For NiS2 (P6_3mc), the strain along [11-20] under uniaxial stress is varied until the mean nearest-neighbour distance is 2.2365 Å within 0.0010 Å. Each run is an r2SCAN+D3(BJ) calculation in the unnamed plane-wave code. Runs are possible only at -3.6, -2.4, -1.2 and 0 %.

At 0 % the result is 2.2453 Å.

Stretching a crystal usually moves its atoms apart. With the current value too high, that points to -2.4 %, which gives 2.2329 Å.

A linear estimate from the last two runs points to about -1.7 %. The closest available setting, -1.2 %, gives 2.2389 Å.

The target of 2.2365 Å is bracketed by -2.4 % and -1.2 %, adjacent settings whose results both fall outside the tolerance. The nearer one is -1.2 % (2.2389 Å). By straight-line interpolation the target would be reached at about -1.7 %.